Goal: a c-axis lattice thermal conductivity at 300 K of 16.42 W/(m K), to within 3.00 W/(m K). The candidates are 8 crystals that contain oxygen. r2SCAN calculations in VASP 6.6.1 are run for one at a time.

From earlier calculations, we already have the transverse speed of sound for each candidate:

```json
[
  {"candidate": "Ti2N2O", "structure": "I4/mmm", "transverse speed of sound (km/s)": 3.76},
  {"candidate": "SnO2", "structure": "rutile", "transverse speed of sound (km/s)": 3.79},
  {"candidate": "Al2O3", "structure": "R-3c", "transverse speed of sound (km/s)": 6.49},
  {"candidate": "Zr3HfO8", "structure": "I-42m", "transverse speed of sound (km/s)": 3.12},
  {"candidate": "TeO3", "structure": "R-3c", "transverse speed of sound (km/s)": 4.30},
  {"candidate": "SiO2", "structure": "P3_221", "transverse speed of sound (km/s)": 4.11},
  {"candidate": "SiO2", "structure": "rutile", "transverse speed of sound (km/s)": 7.31},
  {"candidate": "ZrHfO4", "structure": "I4_1/a", "transverse speed of sound (km/s)": 2.87}
]
```

For crystals that contain oxygen, earlier results help. When the transverse speed of sound is higher, the c-axis lattice thermal conductivity at 300 K is mostly higher as well. The choice follows this trend.

Candidate one is ZrHfO4. Its calculated c-axis lattice thermal conductivity at 300 K is 2.84 W/(m K). The value is below the target. Next is Zr3HfO8, with a higher transverse speed of sound of 3.12 km/s. It gives 3.02 W/(m K). That is too low. So a crystal with a higher transverse speed of sound comes next: Ti2N2O, whose transverse speed of sound is 3.76 km/s. It gives 24.10 W/(m K). After three runs, no match has turned up. The guiding rule, together with these results, places the wanted transverse speed of sound between 3.12 km/s and 3.76 km/s. No candidate left to try lies inside that window. Of all the crystals computed, Ti2N2O came nearest, with 24.10 W/(m K).